In this exercise, we look for the pressure at which AlRu (CsCl type) has a volume per atom of 13.15 Å³, to within 0.03 Å³. The calculations use WC in SIESTA. Keep in mind that runs exist for 0, 2.5, 5 and 10 GPa only.

The calculation at 0 GPa comes out at 13.37 Å³. The current value is too high. We know that pressure lowers the volume per atom. That points to 2.5 GPa as the next setting, and it gives 13.21 Å³. We are closer now, but still short of the target. Going further to 5 GPa gives 13.07 Å³. The target of 13.15 Å³ sits between the results for 2.5 GPa and 5 GPa, but no setting lies between these two, and neither result is within the tolerance. The closest is 2.5 GPa, with 13.21 Å³. A straight line through both results hits the target at about 3.6 GPa.